The aim was to find which of 12 crystals of space group P31m that contain nitrogen has a band gap of 2.061 eV, within 0.100 eV. Candidates were calculated one after another using HSE06@PBE in GPAW 26.7.0. All structures were first relaxed with PBEsol, a method other than the one used here.

The table below gives the known mean atomic mass for each candidate.

<table>
<tr><th>candidate</th><th>mean atomic mass (u)</th></tr>
<tr><td>Al6P5N</td><td>27.6</td></tr>
<tr><td>Ga6PN5</td><td>43.3</td></tr>
<tr><td>Al3Ga2BN6</td><td>26.3</td></tr>
<tr><td>Al5InN6</td><td>27.8</td></tr>
<tr><td>AlGa9In2N12</td><td>43.8</td></tr>
<tr><td>AlIn5N6</td><td>57.1</td></tr>
<tr><td>Ga6AsN5</td><td>46.9</td></tr>
<tr><td>Al5GaAs2N4</td><td>34.2</td></tr>
<tr><td>Mg3Si2GeP3N3</td><td>28.1</td></tr>
<tr><td>Al5GaN6</td><td>24.1</td></tr>
<tr><td>YGa3In2N6</td><td>51.0</td></tr>
<tr><td>AlIn2B3N6</td><td>31.1</td></tr>
</table>

Earlier results for crystals of space group P31m that contain nitrogen show that those with a higher mean atomic mass mostly have a smaller band gap. This trend guides the choice of candidates.

1. For the first candidate, AlIn2B3N6, the band gap came out as 3.193 eV.
2. The last result exceeded the target. We therefore moved to a higher mean atomic mass and calculated Ga6PN5 (43.3 u), obtaining 2.449 eV.
3. Drawing a straight line through the last two results gives a mean atomic mass of about 49.7 u for the target. We chose YGa3In2N6, at 51.0 u, and obtained 2.118 eV.

It is therefore the crystal that was looked for. The search required three runs.